Question: what biaxial strain in the (001) plane gives CdZnS2 (P-4m2) a volume per atom of 21.07 Å³, within 0.05 Å³? The runs below use Stillinger-Weber as implemented in LAMMPS. I can run calculations only at the following settings: -4.5, -3, -1.5 and 0 %.

At 0 %, the result is 22.16 Å³.

My current result is too high, and stretching a crystal usually gives it more volume. I therefore chose -1.5 % and obtained 21.80 Å³.

The linear estimate from the last two runs is about -4.5 %. I run the closest setting, -4.5 %, and get 21.10 Å³.

It matches the target of 21.07 Å³ within the tolerance. Search complete.